Tuning the density of SiO2 (P3_121) by share of Si replaced by Ti

The task is to locate the share of Si replaced by Ti for which the density of SiO2 (P3_121) equals 2.48 g/cm³, with a tolerance of 0.01 g/cm³. All runs use PBE in VASP. Because the runs were restricted to 0, 33.3, 66.7 and 100 %, intermediate settings are not considered here.

A first calculation is made at 66.7 % and gives 2.26 g/cm³.

This is below the target, and a single run does not show in which direction to move, so a second run is made at 33.3 %. It gives 2.40 g/cm³.

A linear estimate based on the last two results gives about 14 %. At 0 %, the nearest available setting, the value is 2.48 g/cm³.

In total three runs were needed, as this result falls within the tolerance.